For Mg2Sn (antifluorite), which pressure brings the lattice parameter a to 6.6245 Å, within 0.0100 Å? Each trial is an r2SCAN calculation in GPAW. The available settings are 0, 1.5, 3, 4.5 and 6 GPa. There are no runs at any other setting.

The first run is at 1.5 GPa and gives 6.6895 Å.

We know that pressure usually shortens the lattice parameters. With the current value too high, that points to 3 GPa, and the run there gives 6.6296 Å.

That is close enough to 6.6245 Å, within the tolerance, so the search ends after two runs.